Among 9 sulfur-doped crystals that contain tellurium, we want one whose change in volume per atom is -1.39 %, within 0.05 %. The change in volume per atom is calculated for each candidate in turn, with SevenNet-l3i5 in SevenNet. The distance to the site's neighbours for each candidate is already known from earlier calculations:

| candidate | crystal structure | defect | mean distance to neighbours (Å) |
|---|---|---|---|
| BaTe | rock salt | S-doped, cell of 32 atoms | 3.351 |
| AlAgTe2 | I-42d | S-doped, cell of 32 atoms | 2.499 |
| MgCd5Te3Se3 | P3m1 | S-doped, cell of 36 atoms | 2.575 |
| CsCaYTe3 | Cmcm | S-doped, cell of 36 atoms | 2.724 |
| ThBaTe4 | C2/m | S-doped, cell of 36 atoms | 2.505 |
| Mg2AlAgTe4 | I-42m | S-doped, cell of 40 atoms | 2.525 |
| CaTe | rock salt | S-doped, cell of 32 atoms | 3.029 |
| Zn4TeSe3 | P-43m | S-doped, cell of 32 atoms | 2.380 |
| InCuTe2 | I-42d | S-doped, cell of 32 atoms | 2.473 |

Earlier work on sulfur-doped crystals that contain tellurium gives a useful rule of thumb: larger distance to the site's neighbours, mostly larger change in volume per atom. That is what steers the next pick.

1. The first candidate is S-doped AlAgTe2, and its change in volume per atom comes out at -2.26 %.
2. Too low. Next is S-doped CaTe, whose distance to the site's neighbours is larger at 3.029 Å, and it gives -1.93 %.
3. Below target, so on to S-doped BaTe, where the distance to the site's neighbours is larger (3.351 Å). It gives -1.36 %.

This is the crystal we were looking for, so the search stops after three runs.